# Adjusting biaxial strain in the (10-10) plane to reach a target mean nearest-neighbour distance in AlN (wurtzite)

At which biaxial strain in the (10-10) plane does AlN (wurtzite) have a mean nearest-neighbour distance of 1.857 Å, to within 0.002 Å? Calculations with r2SCAN in VASP are used to answer this. We can run the calculations at -3.6, -2.4, -1.2 and 0 %, and at no other settings.

The search begins at 0 %, which gives 1.887 Å.

So far the result is too high. It is known that stretching a crystal usually moves its atoms apart. Following this, the search moves to -2.4 % and obtains 1.865 Å.

From the last two runs, a straight line puts the target at about -3.3 %. Closest to that is -3.6 %, with a result of 1.856 Å.

Here the result falls within the tolerance around the target 1.857 Å, and the search ends.